**Searching crystals of space group P-43m for a target lattice parameter a**

Out of 9 crystals of space group P-43m, we want one whose lattice parameter a comes to 6.34 Å, with a tolerance of 0.04 Å. The lattice parameter a is computed with r2SCAN+D3(BJ) in VASP, one candidate after another. The following table gives the known mean atomic mass for each candidate.

| candidate | mean atomic mass (u) |
|---|---|
| Al4SbAs3 | 57 |
| Ga4Sb3P | 84 |
| Al4PN3 | 23 |
| In4Sb3P | 107 |
| SnCl4 | 52 |
| SnBr4 | 88 |
| SnI4 | 125 |
| KSrIn3P4 | 66 |
| GeI4 | 116 |

Within crystals of space group P-43m, earlier results link the two properties. Crystals with a higher mean atomic mass mostly have a larger lattice parameter a, and we pick the next candidate with this in mind.

1. We start with Ga4Sb3P, which gives 5.93 Å.
2. To bring the result up, we choose In4Sb3P, whose mean atomic mass of 107 u is higher. Its result is 6.36 Å.

This is the crystal we were looking for, so the search stops here.